For NbBiC2 (P6_3mc), we vary the pressure until the density matches 7.35 g/cm³ within 0.02 g/cm³. All runs use r2SCAN+D3(BJ)-ATM in the unnamed code. The available settings are limited to 0, 0.5, 1 and 2 GPa.

A first run at 1 GPa gives a value of 7.21 g/cm³. We know that pressure raises the density. As the present value is too low, the search continues with 2 GPa and obtains 7.36 g/cm³. This satisfies the tolerance, and the search concludes. An interpolation between the runs places exactly 7.35 g/cm³ at about 1.933 GPa.